Target: a Fermi velocity of 4.876 ×10⁵ m/s ± 0.100 ×10⁵ m/s, sought among 8 crystals that contain hafnium. Each candidate is a separate LDA calculation in PySCF. The crystal structures had been relaxed beforehand with PBEsol, not with the method used for these calculations. The mean atomic mass of each candidate is already known and is listed below.

```
candidate  structure  mean atomic mass (u)
HfN        rock salt                    96
HfSi2         P6/mmm                    78
ScHf2Nb         Pmm2                   124
HfAl2         P6/mmm                    77
Hf2Au         I4/mmm                   185
HfSi2       fluorite                    78
HfWCN           P3m1                    97
HfTaN2         P-3m1                    97
```

Earlier results for crystals that contain hafnium show that those with a higher mean atomic mass mostly have a lower Fermi velocity, and this guided the choice of candidates. The search begins with HfN, whose Fermi velocity comes out at 11.490 ×10⁵ m/s. The value is above the target, so Hf2Au is chosen for its higher mean atomic mass of 185 u. Its result is 4.892 ×10⁵ m/s. The result lies within the tolerance, which makes this the crystal being looked for.